Crystals of space group Pm: search for a set lattice parameter b

Which of 10 crystals of space group Pm had a lattice parameter b of 4.1691 Å, to within 0.0200 Å, was determined by calculating one candidate at a time with PBE+D3 in CP2K. The table below gave the known mean atomic mass of each candidate.

```
candidate      mean atomic mass (u)
AlGa2InSb2As2                    84
CuAg5Sn2                        105
AlIn7AsP7                        70
Al3Ga3Sb4As2                     77
SiGeSn2                          85
Al3GaSb2As2                      68
AlIn5Sb4As2                     103
AlIn5Sb4AsN                      98
InB3Sb2P2                        57
Bi2Sb2TeSe2S3                   104
```

For crystals of space group Pm, earlier results showed that the lattice parameter b was mostly larger where the mean atomic mass was higher. The search made use of this. AlGa2InSb2As2 was calculated first and gave 4.2847 Å. The value lay above the target. AlIn7AsP7, with a lower mean atomic mass of 70 u, was calculated next and gave 4.1727 Å. With this result, the crystal that had been sought was found after two runs.